The aim here is to find at which pressure the mean nearest-neighbour distance of NaYS2 (R-3m) comes to 2.7222 Å, within 0.0010 Å. I answer this with LDA calculations in SIESTA 5.4.2. Calculations can be carried out only at the following settings: 0, 0.5, 1 and 2 GPa.

The initial calculation at 0 GPa resulted in 2.7350 Å.
Given that pressure usually brings the atoms closer together, and that the value so far was too high, the appropriate next setting was 1 GPa. At this setting I found 2.7223 Å.
This lies within the tolerance around the target of 2.7222 Å, so I ended the search after two runs.